For CaTe (NiAs type), the share of Ca replaced by Zn required for a lattice parameter a of 4.161 Å within 0.020 Å is located by successive PET-OMat-S runs in UPET. Calculations are available only at the following settings: 0, 33.3, 50, 83.3 and 100 %.

The first setting, 100 %, yields 4.094 Å. With the first result, obtained at the end of the range, lying below the target, the remaining candidates all lie on one side. 83.3 % follows and yields 4.152 Å. This lies within the tolerance, and the search ends.